Selection of crystals of space group P3m1 by longitudinal speed of sound

Among 11 crystals of space group P3m1, one is sought whose longitudinal speed of sound equals 6.1 km/s, to within 0.1 km/s. Candidates are calculated one after another with PET-OMat-S, using UPET 0.3.1. For all candidates, the mean atomic mass is available beforehand and appears in the table that follows.

| candidate | mean atomic mass (u) |
|---|---|
| Al2RhIr | 87 |
| Mg4Se3S | 46 |
| TaMoN2 | 76 |
| AlCuRh | 64 |
| CuAg2Sn | 99 |
| Cd5HgTe4Se2 | 119 |
| Si4GeC | 33 |
| Ni2Ru2SiGe | 70 |
| Al3BiSbAs | 81 |
| Cd5HgSe4S2 | 95 |
| AlGa2Sb2As | 81 |

The choice of candidates rests on earlier findings for crystals of space group P3m1, according to which their mean atomic masses and longitudinal speeds of sound mostly vary in opposite directions. The initial candidate, AlGa2Sb2As, gives a value of 4.4 km/s. Because this value is below the target, the next calculation concerns Mg4Se3S, whose mean atomic mass is lower, at 46 u. It returns 4.8 km/s. This result is too low, so a crystal with a lower mean atomic mass is taken next: Si4GeC, whose mean atomic mass is 33 u. It gives 7.3 km/s. The search ended without a match. The results obtained and the rule that guided the search indicate that the sought crystal would have a mean atomic mass between 33 u and 46 u, yet none of the remaining candidates falls within that range. The closest result was that of Si4GeC, at 7.3 km/s.